At what biaxial strain in the (001) plane does MgCdHF3 (Cmcm) reach a minimum direct gap of 4.36 eV, within 0.01 eV? I worked it out with PBEsol calculations in VASP. Runs are only possible at 0, +0.5, +1 and +1.5 %, so I'll stick to those.

First I tried 0 %. That gives 4.48 eV. With the first run placed at one end of the range of settings and its result too high, all remaining candidates lie on a single side. Among them, +1 % comes next, and it gives 4.41 eV. Fitting a straight line to the last two points puts the target near +1.71 %, so I ran the closest available setting, +1.5 %, and got 4.37 eV. That meets the target within the tolerance, after three runs.